Exercise: a search through crystals that contain aluminium for a chosen effective electron mass

The task is to find, among 8 crystals that contain aluminium, a crystal whose effective electron mass is 0.30 mₑ within 0.02 mₑ. We use PBE+D3(BJ) in CP2K 2026.2 and calculate one candidate after the other. Before these calculations, all structures were relaxed with r2SCAN. The following table shows the band gap for all candidates, known from earlier calculations.

```
candidate,structure,band gap (eV)
AlGaInAsP2,Cm,0.98
K2NaAlF6,Fm-3m,7.33
AlGaInSb3,Cc,0.35
Al3SbAs2,I-4m2,1.24
AlGa4As5,R3m,0.64
MgAlInO4,Imma,2.67
AlGa2In3As2P4,Cm,0.68
Cs2NaAlF6,Fm-3m,7.14
```

To choose the next candidate, we use a trend seen in earlier results for crystals that contain aluminium: those with a larger band gap mostly have a larger effective electron mass.

Our first run is for Cs2NaAlF6, which gives 0.46 mₑ. That is too high, so the next candidate should have a smaller band gap: MgAlInO4, with 2.67 eV. It gives 0.30 mₑ. The result is within the tolerance, and this crystal is the one the search was after.